Here the aim is to find, among 13 crystals that contain aluminium, one with a maximum zone-centre phonon frequency without LO shift of 198.9 cm⁻¹, within 20.0 cm⁻¹. The calculations use r2SCAN+D3(BJ)-ATM in the unnamed code and cover one candidate at a time.

Earlier calculations give the volume per atom for every candidate. They are listed below.

| candidate | structure | volume per atom (Å³) |
|---|---|---|
| Al3AsP2 | Imm2 | 21.077 |
| Ba2AlSbO6 | P4/mmm | 12.754 |
| Al2SbAs | P3m1 | 25.786 |
| Sr2NbAlO6 | Fm-3m | 11.733 |
| AlCl3 | C2/m | 22.360 |
| GaAlSb2 | P3m1 | 28.796 |
| AlIn5Sb4As2 | Cm | 31.409 |
| TiAl2Ag | P4/mmm | 15.915 |
| Ti2AlCuO6 | R3 | 9.711 |
| AlS | P6_3mc | 21.876 |
| ScAlO3 | R3c | 9.687 |
| La6MgAl | P4/mmm | 31.707 |
| Al5GaP6 | P31m | 20.314 |

Among crystals that contain aluminium, the volume per atom and the maximum zone-centre phonon frequency without LO shift mostly move in opposite directions. So a larger volume per atom points to a lower maximum zone-centre phonon frequency without LO shift. This guides the next choice. The search begins with Sr2NbAlO6, which gives 856.1 cm⁻¹. The result is too high. The next candidate is La6MgAl, with a larger volume per atom of 31.707 Å³. It gives 187.6 cm⁻¹. The value is close enough to 198.9 cm⁻¹. This crystal is therefore the answer.